The question was which of 9 crystals that contain vanadium has a density of 5.8 g/cm³, within 0.2 g/cm³. The density had to be calculated with AM05 in SIESTA 5.4.2 for one candidate at a time.

For all candidates the mean atomic mass was already available, as follows:

| candidate | structure | mean atomic mass (u) |
|---|---|---|
| NbVZnCdO7 | P1 | 39.4 |
| LiVO2 | R-3m | 22.5 |
| VCrP8 | C2 | 35.1 |
| VTe | Cmcm | 89.3 |
| Ti2VCu3 | P3m1 | 56.2 |
| HfVSi2 | Pmn2_1 | 71.4 |
| HfTiV2Se8 | Cmm2 | 80.0 |
| NbV2WGe8 | Pmmm | 80.0 |
| VW | CsCl type | 117.4 |

The search was guided by a trend seen in earlier results for crystals that contain vanadium, namely that a higher mean atomic mass mostly comes with a higher density. The first candidate was VCrP8, for which the density came out as 3.9 g/cm³. The result being too low, the next candidate was Ti2VCu3, which has a higher mean atomic mass (56.2 u). It gave 7.1 g/cm³. A straight line through the last two results puts the target at a mean atomic mass of about 47.6 u. Of the candidates left, NbVZnCdO7 comes nearest, at 39.4 u, and it gave 4.7 g/cm³. I regret that the search ended without finding a crystal that meets the requirement. By the rule that guided it and by the results obtained, the mean atomic mass of the wanted crystal should fall between 39.4 u and 56.2 u. No untried candidate lies in that interval. Of all the crystals computed, NbVZnCdO7 came closest, with 4.7 g/cm³.